**Ga3Co2Ir (P4/mmm): mean nearest-neighbour distance controlled by pressure**

Target: a mean nearest-neighbour distance of 2.4714 Å ± 0.0020 Å for Ga3Co2Ir (P4/mmm). Setting varied: pressure. Method: PBEsol, run in the unnamed code. Runs are possible only at the following settings: 0, 3, 6 and 9 GPa.

The first run, at 3 GPa, gives 2.4811 Å. The result so far is too high. As pressure usually brings the atoms closer together, the search moves to 6 GPa, which yields 2.4701 Å. The result is close enough to 2.4714 Å, and the search is complete after two runs. By interpolation, the setting for exactly 2.4714 Å is about 5.65 GPa.